# Search for the share of As replaced by Sb that yields a target mean nearest-neighbour distance in GaAs (zinc blende)

A target mean nearest-neighbour distance of 2.5808 Å for GaAs (zinc blende), within 0.0100 Å, is approached by varying the share of As replaced by Sb, with each run computed using CHGNet 0.3.0 in the chgnet package. Only the settings 0, 25, 50, 75 and 100 % were accessible to the calculations.

The first run, at 0 %, gives 2.4865 Å. The value from the first run at an extreme setting was found to be too low, which left settings on one side only. 25 % was taken next and gave 2.5322 Å. A straight line through the last two runs reaches the target at about 52 %. The nearest available setting, 50 %, gives 2.5604 Å. Linear estimation based on the last two runs gives a setting of about 68 %. The run at 75 %, the closest available, results in 2.5873 Å. With this value, the target of 2.5808 Å is reached within the tolerance after four runs, and the search was stopped.

All runs described above are listed in the table below in the order in which they were performed.

```
share replaced (%)  mean nearest-neighbour distance (Å)
0                                                2.4865
25                                               2.5322
50                                               2.5604
75                                               2.5873
```